# Finding a crystal with a given density among crystals of space group C2/m that contain gallium

Calculations with PET-OMat-S in UPET are used to search 11 crystals of space group C2/m that contain gallium. The target is a density of 9.1 g/cm³, with a tolerance of 0.1 g/cm³. One candidate is calculated at a time.

Below, the candidates appear with their known mean atomic mass.

| candidate | mean atomic mass (u) |
|---|---|
| LuYSc8Ga2N12 | 38.8 |
| Al2GaIn3N6 | 46.0 |
| Sc7GaN8 | 31.0 |
| GaIn2Te3 | 113.7 |
| AlGa3In2N6 | 45.8 |
| CrGa8W | 79.4 |
| Sc2AlGaN4 | 30.3 |
| Ga2Ni3Sn2 | 79.0 |
| Sc2GaN3 | 33.6 |
| AlGa2In3N6 | 49.6 |
| ZrTa2Ga9 | 90.1 |

For crystals of space group C2/m that contain gallium, earlier results indicate that the mean atomic mass and the density tend to rise together. This informs which candidate to try.

1. A first calculation, for CrGa8W, gives a density of 8.5 g/cm³.
2. This is too low. The next candidate should have a higher mean atomic mass. We take ZrTa2Ga9, with a mean atomic mass of 90.1 u. It gives 9.1 g/cm³.

The calculation for ZrTa2Ga9 gives 9.1 g/cm³, which meets the target of 9.1 g/cm³. This required two runs.